For SrTiO3 (cubic perovskite), the question is at which biaxial strain in the (111) plane the density reaches 5.196 g/cm³, within 0.010 g/cm³. Calculations with rigid-ion Morse in LAMMPS answer it one run at a time. Only the following settings can be computed: -3, -2, -1 and 0 %.

We begin at −3 %, which gives 5.280 g/cm³.

The value so far is too high. Since stretching a crystal usually lowers its density, the next setting to try is −2 %, on the side this points to. It gives 5.202 g/cm³.

That result lies within the tolerance, and the search ends here, after two runs.